Among 17 crystals of space group R3m, one is sought whose density lies within 0.09 g/cm³ of 1.86 g/cm³. Each candidate is calculated in turn with rVV10 in VASP 6.6.1. Below is the known mean atomic mass of every candidate.

```
candidate   mean atomic mass (u)
ScInTe2Se                  98.79
Ge4Se3S                    69.94
LiPO3                      17.18
InSe                       96.90
Ge2SiN4                    32.77
HfTiN2                     63.59
InTe                      121.21
ZnSnTeSe                   97.67
InS                        73.44
TiCdSnTe4                 112.77
SiPbAs2                    96.28
InBiTe2Se                 131.59
TiHgSnTe4                 125.37
InSbTe2Se                 114.15
GeBiSbTe4                 130.54
ZnPbTeSe                  119.79
GeBi2Te2S2                115.70
```

For crystals of space group R3m, previous results show that the density is mostly higher where the mean atomic mass is higher. The next candidate is chosen with this in mind.

First to be calculated is ZnSnTeSe, with 5.45 g/cm³. This is too high, so a crystal with a lower mean atomic mass is taken next: LiPO3, with 17.18 u. It gives 1.91 g/cm³. That identifies the crystal in question, and the search stops here.